For ZrSnS4 (Imma), we seek the share of Zr replaced by Hf that yields a lattice parameter a of 7.248 Å to within 0.004 Å, by means of PBEsol calculations in VASP 6.6.1. The settings considered here are limited to 0, 25, 50, 75 and 100 %.

Starting at 0 %, we obtain 7.283 Å.

With the extreme setting yielding an excessive value in the first run, the remaining candidates all lie on a single side. The subsequent calculation at 25 % returns 7.265 Å.

From a linear estimate through the last two points, the target should lie at roughly 49 %. At 50 %, the closest available setting, we obtain 7.248 Å.

The result agrees with 7.248 Å to within the tolerance, so the search ends here, after three runs in total.